**Hunting through crystals of space group R3m that contain arsenic for a target minimum optical phonon frequency**

Among 11 crystals of space group R3m that contain arsenic, I looked for a minimum optical phonon frequency of 45.69 cm⁻¹ to within 2.00 cm⁻¹, calculating one candidate at a time with PET-OMat-S in UPET. Here is the bulk modulus of each candidate, as found in earlier calculations.

| candidate | bulk modulus (GPa) |
|---|---|
| ZnSiAsP | 68 |
| Al5In2Sb2As5 | 56 |
| Al2Ga3BiAs4 | 55 |
| Al3Ga2As5 | 64 |
| Ga4SbAsP2 | 59 |
| AlGa2BAs4 | 69 |
| BeGeAsP | 72 |
| Al5Sb4As | 51 |
| Ga2In5As3P4 | 56 |
| Ga6BSb4As3 | 53 |
| Ga6InSb4As3 | 46 |

In earlier results for crystals of space group R3m that contain arsenic, a higher bulk modulus is mostly paired with a higher minimum optical phonon frequency. I used that pattern to decide which candidate to try.

I started with Al5In2Sb2As5, which gives 27.70 cm⁻¹.

The result is below the target, so I picked Al3Ga2As5, whose bulk modulus is higher at 64 GPa. It gives 44.42 cm⁻¹.

That meets the target of 45.69 cm⁻¹, so this crystal is the one.